# Target mean nearest-neighbour distance for Mo3Ge (Pm-3n): a search over pressure

The aim is to find the pressure at which Mo3Ge (Pm-3n) has a mean nearest-neighbour distance of 2.536 Å, to within 0.001 Å. I use r2SCAN in GPAW 26.7.0. Available settings: 0, 1.5, 3, 4.5 and 6 GPa. Calculations at other settings are not possible.

The first run, at 6 GPa, gives 2.522 Å. Result so far: too low. It is known that pressure usually brings the atoms closer together, which points to 3 GPa. That run gives 2.531 Å. The linear estimate from the last two runs is about 1.3 GPa. I run the closest setting, 1.5 GPa, and get 2.536 Å. The value is close enough to 2.536 Å, so I end the search after three runs.